## Finding a chosen density of states at the Fermi level among crystals that contain zirconium

Target: a density of states at the Fermi level of 0.427 states/eV per atom, within 0.010 states/eV per atom, for one of 11 crystals that contain zirconium. Calculations are done one at a time with r2SCAN in the unnamed code. All calculations start from structures relaxed with PBEsol.

Candidates with their known mean atomic mass:

```
candidate  structure  mean atomic mass (u)
BaZrSi2         Amm2                    71
SrZrSi2         Amm2                    59
ZrTi2Co2      I4/mmm                    61
ZrCo2Sn2      I4/mmm                    89
ZrTaSi2         R-3m                    82
CaZrC4           P-1                    30
CaZrSi2         Amm2                    47
ZrNbC2          R-3m                    52
ZrCo2Pt2      I4/mmm                   120
ZrCo2Si2      I4/mmm                    53
EuZrC4          C2/m                    49
```

Among crystals that contain zirconium, a higher mean atomic mass mostly goes with a higher density of states at the Fermi level, according to earlier results. The choice follows this.

First candidate: ZrTi2Co2, with a density of states at the Fermi level of 1.080 states/eV per atom. Since the value is too high, a crystal with a lower mean atomic mass is chosen next. This is CaZrC4, with 30 u, and it gives 0.224 states/eV per atom. Drawing a straight line through the two latest points gives a mean atomic mass of roughly 37 u. CaZrSi2, with 47 u, is nearest and yields 0.424 states/eV per atom. It meets the target of 0.427 states/eV per atom. This is the crystal sought.